Tuning the minimum direct gap of GaIn3O6 (R3) by biaxial strain in the (0001) plane

The task is to locate the biaxial strain in the (0001) plane for which the minimum direct gap of GaIn3O6 (R3) equals 1.204 eV, with a tolerance of 0.005 eV. All runs use PBE in CP2K. Calculations are available only at -3, -2, -1 and 0 %, so the question can be answered only for these settings.

At 0 %, the initial calculation yields 1.116 eV. Because the opening run at the extreme end of the range already produced a value below the target, the search could move in one direction only. At -2 % the result was 1.203 eV. That value is acceptable, and the search is complete.